## Among crystals that contain oxygen, a crystal with the wanted minimum direct gap

We search 11 crystals that contain oxygen for a minimum direct gap of 7.138 eV, within 0.100 eV, and calculate the minimum direct gap for one candidate at a time with QSGW in VASP 6.6.1. We first relax all structures with PBEsol and then carry out the calculations on them. Each candidate comes with a known mean atomic mass, listed in the table below.

```
candidate,mean atomic mass (u)
Ba2TiPbO6 (Fm-3m),63
MgO (rock salt),20
In2O3 (R-3c),56
Ba2HfTiO6 (Fm-3m),60
ZrSi3O8 (Cmmm),25
Si3SnO8 (Cmmm),28
LaScAl2O6 (P-3m1),33
LiTaO3 (R3c),47
Ga2O3 (R-3c),37
LaAl2BiO6 (P-3m1),50
ZnO (rock salt),41
```

The choice follows a trend from earlier results. In crystals that contain oxygen, the minimum direct gap is mostly smaller when the mean atomic mass is higher. The search opens with Ga2O3, which gives 6.247 eV. Since the last value is too low, the next candidate is Si3SnO8, with a lower mean atomic mass of 28 u. We obtain 7.098 eV. The result falls within the tolerance, so this is the crystal the search is after.